# Which biaxial strain in the (0001) plane gives Mo2TeSeS2 (P3m1) the wanted volume per atom

Aim: find the biaxial strain in the (0001) plane at which Mo2TeSeS2 (P3m1) has a volume per atom of 20.055 Å³, within 0.050 Å³. Calculations with rev-vdW-DF2 in Quantum ESPRESSO 7.5. The calculations can be done at -3, -2, -1 and 0 % and at no other settings.

First run at −3 %: 19.434 Å³. The value is too low. Stretching a crystal usually gives it more volume, so the search moves to −1 %, which gives 20.049 Å³. The target was 20.055 Å³, and this result is within tolerance. Done.